## The pressure at which WMo3Te5S3 (Pm) reaches a given band gap

Task: find the pressure at which WMo3Te5S3 (Pm) has a band gap of 1.59 eV, within 0.01 eV. The runs use PBE0@PBE in GPAW 26.7.0. The crystal structures were relaxed beforehand with a different method, rev-vdW-DF2. The available settings are 0, 1, 2, 3 and 4 GPa, and no others.

The calculation at 0 GPa comes first. It gives 1.82 eV. Run one used an end setting and came out too high. That leaves settings on one side only. Next is 2 GPa, which gives 1.63 eV. This moved toward the target, but not far enough. The next run is at 4 GPa. It gives 1.52 eV. Draw a straight line through the last two results. It meets the target near 2.7 GPa. So the next run is at 3 GPa, which gives 1.57 eV. Settings 2 GPa and 3 GPa are neighbours. The target 1.59 eV lies between their results. Neither result is close enough. 3 GPa comes closest, with 1.57 eV. On a straight line between the two, the target is reached at about 2.7 GPa.